# Finding the biaxial strain in the (0001) plane that gives BeO (wurtzite) the wanted density

The question here is what biaxial strain in the (0001) plane brings the density of BeO (wurtzite) to 2.99 g/cm³, to within 0.01 g/cm³. Calculations with MACE-MPA-0 in MACE answer it. Calculations were possible at -1, -0.5, 0, +0.5 and +1 %, and at no other settings.

At +0.5 % the result is 2.91 g/cm³.

The value so far is too low. Since stretching a crystal usually lowers its density, the next run goes to 0 %, which gives 2.94 g/cm³.

Drawing a straight line through the last two results puts the target near -0.83 %. I ran the nearest setting, -1 %, and got 2.99 g/cm³.

Good enough. The search ends here, after three runs in total.